**Matching a required ionisation energy within sheets that contain zinc**

Candidates are taken from 8 sheets that contain zinc and calculated one by one with GPAW at the HSE06@PBE level, until one has an ionisation energy within 0.10 eV of 9.09 eV. Crystal structures were relaxed with PBE before these calculations. The band gap of each candidate is known from earlier calculations:

| candidate | band gap (eV) |
|---|---|
| MgZnCd2Cl8 | 5.4 |
| Ca2ZnCl6 | 5.7 |
| MgZnCl4 | 6.0 |
| ZnSnO2 | 3.4 |
| CaZnH4O4 | 4.7 |
| Mg2ZnCl6 | 6.2 |
| ZnHgCl4 | 3.8 |
| ZnH2O2 | 4.3 |

The choice of the next candidate follows a trend seen in earlier results for sheets that contain zinc: a larger band gap mostly comes with a higher ionisation energy.

1. The search starts with ZnH2O2, which gives 5.64 eV.
2. The result falls short of the target. The next choice, Mg2ZnCl6, has a larger band gap of 6.2 eV and gives 9.03 eV.

This crystal fits the search, which ends after two runs.